Calculations with PET-OMat-S in UPET are used to identify which of 10 crystals that contain tellurium reaches a mean nearest-neighbour distance of 2.689 Å, within 0.020 Å. The candidates are treated one at a time. The candidates are listed below together with their mean atomic mass, which is known beforehand.

<table>
<tr><th>candidate</th><th>structure</th><th>mean atomic mass (u)</th></tr>
<tr><td>Ge6TeSe5</td><td>C2/m</td><td>79.9</td></tr>
<tr><td>PdTe</td><td>rock salt</td><td>117.0</td></tr>
<tr><td>Ca4TeSe3</td><td>Pm-3m</td><td>65.6</td></tr>
<tr><td>Sn5Te4Se</td><td>R-3m</td><td>118.3</td></tr>
<tr><td>Pb3Te2Se</td><td>P-6m2</td><td>159.3</td></tr>
<tr><td>Li2AlGaTe4</td><td>Pc</td><td>77.6</td></tr>
<tr><td>Pb4Te2SeS</td><td>Pmm2</td><td>149.4</td></tr>
<tr><td>ZnCdHgTe3</td><td>Imm2</td><td>126.9</td></tr>
<tr><td>Pb4Te3S</td><td>C2/m</td><td>155.5</td></tr>
<tr><td>HfTiTe2</td><td>P-62m</td><td>120.4</td></tr>
</table>

In crystals that contain tellurium, as earlier calculations show, a higher mean atomic mass mostly coincides with a larger mean nearest-neighbour distance. The search takes this tendency as its guide.

Calculated first, ZnCdHgTe3 has a mean nearest-neighbour distance of 2.784 Å. The last result lies above the target, which points to a crystal with a lower mean atomic mass. PdTe, at 117.0 u, produces 2.796 Å. With PdTe, the value moved in the wrong direction, a reminder that the mean atomic mass is only a rough guide. The search proceeds. Since the value is too high, the next candidate should have a lower mean atomic mass. Li2AlGaTe4, with 77.6 u, gives 2.683 Å. Li2AlGaTe4, with 2.683 Å, is the crystal sought, found after three runs.